# Adjustment of the biaxial strain in the (0001) plane to reach a chosen density for Ti2Cr2AlN3 (P6_3mc)

At what biaxial strain in the (0001) plane does the density of Ti2Cr2AlN3 (P6_3mc) reach 5.240 g/cm³, to within 0.020 g/cm³? This is answered with a series of PBE calculations in VASP. The permitted settings are fixed at -4.5, -3, -1.5 and 0 %, and no other values can be requested.

At 0 %, the initial run yields 5.134 g/cm³. Because stretching a crystal usually lowers its density and the current value is too low, the workflow selects -1.5 % as the next setting. It returns 5.241 g/cm³.

The value of 5.241 g/cm³ at -1.5 % is within tolerance, so the search is complete after two runs. An interpolation between the runs puts the exact target of 5.240 g/cm³ at roughly -1.49 %.